## Among crystals that contain iodine, one crystal with the wanted effective hole mass

Calculations with vdW-DF-cx in SIESTA 5.4.2 are made for one candidate after another, to find which of 9 crystals that contain iodine has an effective hole mass of 0.655 mₑ within 0.030 mₑ. The table below lists the band gap for each candidate, taken from earlier calculations.

| candidate | band gap (eV) |
|---|---|
| CsPbI3 (cubic perovskite) | 1.28 |
| Li4AgI5 (I4/mmm) | 1.52 |
| Li4HI3 (Pm-3m) | 3.33 |
| LaIO (P4/nmm) | 3.22 |
| Ag3SI (R3) | 0.65 |
| Cd4P6ICl (C2) | 1.11 |
| K5ICl4 (R-3m) | 3.83 |
| La3YI4O4 (I4mm) | 3.28 |
| Sc2I3Br3 (R3) | 1.87 |

Previous calculations on crystals that contain iodine show a tendency for the effective hole mass to be larger when the band gap is larger, and this informs the selection.

The calculation for La3YI4O4, the first candidate, gives an effective hole mass of 0.699 mₑ. Since the result is too high, LaIO is chosen next for its smaller band gap of 3.22 eV. The result is 0.708 mₑ. Contrary to expectation, the result for LaIO moved away from the target. This shows that the band gap alone is not decisive. The search proceeds. Since the result is too high, Sc2I3Br3 is chosen next for its smaller band gap of 1.87 eV. The result is 0.642 mₑ. This lies within the tolerance of the target, and the crystal is the one looked for. The search ends after three runs.